Among 12 crystals that contain iron, we want the one that reaches a density of states near the Fermi level of 0.39 states/eV per atom, within 0.02 states/eV per atom. We compute the density of states near the Fermi level with SCAN in GPAW, one crystal after another. We take the crystal structures as relaxed beforehand with PBEsol, and compute everything here on top of them. We start with what we have, the mean atomic mass of every candidate:

```
candidate  structure  mean atomic mass (u)
FeMo2B2       P4/mbm                 53.87
Fe2Pd         I4/mmm                 72.70
FeO        NiAs type                 35.92
Ti2FeS4         C2/m                 39.97
FePd          P4/mmm                 81.13
FePd            R-3m                 81.13
Sr2FeCoO6      Fm-3m                 38.60
FeO        rock salt                 35.92
Sr2FeCuO6      Fm-3m                 39.06
Fe2TeC        Pmc2_1                 62.83
MnAlFePt       F-43m                 83.21
Fe3Sn          Fm-3m                 71.56
```

Among crystals that contain iron, a higher mean atomic mass mostly goes with a higher density of states near the Fermi level, judging by earlier results. That guides our choice here. We start with FePd (P4/mmm), and its density of states near the Fermi level comes out at 0.56 states/eV per atom. That is too high, so we pick a crystal with a lower mean atomic mass: Fe2TeC, at 62.83 u, which gives 0.38 states/eV per atom. That matches what we want, so this crystal is our answer.